At what biaxial strain in the (001) plane does the c-axis product of resistivity and mean free path of TiAl (P4/mmm) come to 9.73 ×10⁻¹⁶ Ω m², within 0.10 ×10⁻¹⁶ Ω m²? To answer this, we ran calculations with PBEsol in the unnamed code at a sequence of settings. Only the settings -3, -1.5, 0, +1.5 and +3 % were available for runs, and no values between them have been computed.

Our starting point was 0 %, where the calculation gave 10.34 ×10⁻¹⁶ Ω m². Since the value was above the target and one run alone gave no indication of direction, we tried +1.5 % next and obtained 10.54 ×10⁻¹⁶ Ω m².

A straight line through the last two runs reaches the target at about -4.6 %. The nearest available setting is -3 %, and the run there gave 9.01 ×10⁻¹⁶ Ω m². Drawing a straight line through the two most recent results puts the target near -0.9 %. We therefore chose -1.5 %, which is as close as the settings allow, and found 9.69 ×10⁻¹⁶ Ω m². The result matches the target of 9.73 ×10⁻¹⁶ Ω m² within the tolerance, and with four runs made the search was finished.